To find the biaxial strain in the (11-20) plane at which In3Ni2 (P-3m1) has a volume per atom of 18.596 Å³ (within 0.020 Å³), I did a series of MACE-MPA-0 runs with MACE 0.3.16. Bear in mind that the only settings available for runs are 0, +0.5, +1 and +1.5 %.

To begin with I did a run at 0 % and got 18.267 Å³. Because stretching a crystal usually gives it more volume, a value that is too low tells you which side of the range to search. I therefore went to +0.5 % and got 18.376 Å³. A linear estimate from the last two points puts the target at roughly +1.51 %, so the next run was at +1.5 %, the closest available setting, giving 18.591 Å³. That falls within the tolerance, so no further runs were needed.